We search for the share of Al replaced by Ga at which the bulk modulus of InAlN2 (R-3m) reaches 173.17 GPa within 0.80 GPa, using PET-OMat-S calculations in UPET 0.3.1. The available settings are limited to 0, 33.3, 66.7 and 100 %.

The first run, at 33.3 %, gives 188.69 GPa. The result lies above the target, so we probe 0 % to see which way the value moves. This run gives 188.95 GPa. The last step went the wrong way, so we move to 66.7 %, on the other side. This gives 178.70 GPa. The last step went the right way but not far enough, so we continue to 100 %. This gives 173.04 GPa. This value is within the tolerance, which ends the search.